At which thickness of a film with (001) faces does PtSbAs (P2_13) reach a mean nearest-neighbour distance of 2.500 Å, within 0.002 Å? We settle this with r2SCAN calculations done in the unnamed plane-wave code. The calculations can be done at 6.2, 9.3, 12.4 and 15.6 Å and at no other settings.

Our first calculation was done at 15.6 Å. It gives 2.532 Å.

The first run already used the setting at the end of the range, and its value came out too high. Only settings on one side remain, so the next run used 9.3 Å, which gave 2.511 Å.

We are closer but not there yet, so we continued in the same direction to 6.2 Å. It gives 2.500 Å.

This result is inside the tolerance, so the search is complete.